# Required pressure for a given volume per atom of V2N (P-31m)

I want to know at what pressure the volume per atom of V2N (P-31m) comes to 10.07 Å³, within 0.02 Å³, and I determine this from PBEsol calculations run in the unnamed plane-wave code. For this check, calculations are possible at -2, -1, 0, 0.3, 0.7, 1.5, 3, 5, 7.5 and 10 GPa only, and I cannot add intermediate settings.

A first calculation at 0 GPa yields 10.16 Å³.

It is known that pressure lowers the volume per atom. The value I have is too high, so I stepped to 1.5 GPa on the appropriate side and obtained 10.11 Å³.

A straight line through the last two runs reaches the target at about 2.70 GPa. The nearest available setting is 3 GPa, which gives 10.06 Å³.

That is within tolerance, so I stopped there.